Matching a target lattice thermal conductivity at 300 K within a set of crystals of three elements

We have 11 crystals of three elements. We want one whose lattice thermal conductivity at 300 K is 59.0 W/(m K), give or take 2.0 W/(m K). The lattice thermal conductivity at 300 K comes from PET-OMat-S calculations in UPET 0.3.1, one crystal after another.

We already know the transverse speed of sound of every candidate from earlier calculations. Here they are.

```
candidate              transverse speed of sound (km/s)
BeHg2S3 (Imm2)                                      1.9
AlGaBi2 (I-42d)                                     1.8
Ga2InAs3 (Imm2)                                     2.4
FeSeS (P2/m)                                        4.1
ScAlN2 (P-4m2)                                      4.4
ScInN2 (R3m)                                        3.1
AlBO3 (R-3c)                                        6.0
ScAuSn (half-Heusler)                               2.1
MgTiO3 (R-3)                                        4.7
Ga3Sb2P (Imm2)                                      2.6
CuInS2 (I-42d)                                      2.3
```

We use a trend from earlier results. In crystals of three elements, the lattice thermal conductivity at 300 K is mostly higher when the transverse speed of sound is higher.

For ScAuSn, the first candidate, the lattice thermal conductivity at 300 K is 8.0 W/(m K).

This is too low. So the next crystal should have a higher transverse speed of sound. We take ScAlN2, with transverse speed of sound 4.4 km/s. It gives 87.5 W/(m K).

From a straight line through the two most recent points, a transverse speed of sound of about 3.6 km/s is expected to meet the target. Among those left, FeSeS (4.1 km/s) is nearest, and its result is 20.5 W/(m K).

The search ends here without a match. The results so far and the search rule place the wanted transverse speed of sound between 4.1 km/s and 4.4 km/s. No untried candidate falls in that range. The closest result is that of ScAlN2, at 87.5 W/(m K).